Calculations with PET-OMat-S in UPET are used to determine the biaxial strain in the (0001) plane at which CdNiO2 (R-3m) attains a density of 7.51 g/cm³, to within 0.02 g/cm³. At our disposal are runs at the settings -1.2, 0, +1.2 and +2.4 % and at no others, and it is within this set that the answer has to be found.

The first run, at 0 %, gives 7.40 g/cm³.

It is known that stretching a crystal usually lowers its density. With the current value too low, this fixes the side on which the search must continue, and the run with -1.2 % returned 7.51 g/cm³. This meets the target 7.51 g/cm³ within the tolerance, which concludes the search after two runs.